**Finding the biaxial strain in the (0001) plane at which Si4GeC (P3m1) reaches a given volume per atom**

I looked for the biaxial strain in the (0001) plane at which the volume per atom of Si4GeC (P3m1) comes to 17.31 Å³, within 0.05 Å³, using PBEsol in GPAW 26.7.0. Settings other than -2, -1, 0, +1 and +2 % cannot be run.

Run one, at 0 %: 17.04 Å³.
The value so far is too low. Since stretching a crystal usually gives it more volume, the next run was +1 %, which gave 17.31 Å³.
The result is within the tolerance. The search is finished after two runs.